Picking out one of the crystals of space group I-42m by its minimum direct gap

We are looking for a crystal among 8 crystals of space group I-42m whose minimum direct gap is 3.495 eV to within 0.100 eV. The minimum direct gap is calculated for one candidate after another, using LDA in FLEUR MaX-R8.1. Keep in mind that a different method, PBEsol, was used to relax the crystal structures before these calculations were done.

Here are the candidates with their mean atomic mass, which is known in advance.

| candidate | mean atomic mass (u) |
|---|---|
| HfTiSn2O8 | 49.3 |
| ZrHf2TiSe8 | 94.0 |
| SrTi2PbO6 | 48.7 |
| Zr2HfTiO8 | 44.7 |
| TiCu4S4 | 47.8 |
| ZrHf2TiO8 | 52.0 |
| ZrHf2TiS8 | 62.7 |
| Al4SbAs3 | 56.8 |

A useful guide here comes from earlier results for crystals of space group I-42m. In these, a higher mean atomic mass is mostly found together with a smaller minimum direct gap, and we chose candidates accordingly.

Our first choice is TiCu4S4, with a calculated minimum direct gap of 1.717 eV. This is too low, so we next take a crystal with a lower mean atomic mass: Zr2HfTiO8, whose mean atomic mass is 44.7 u. It gives 3.514 eV. That matches the target of 3.495 eV, and so this crystal is the one sought. The search took two runs in total.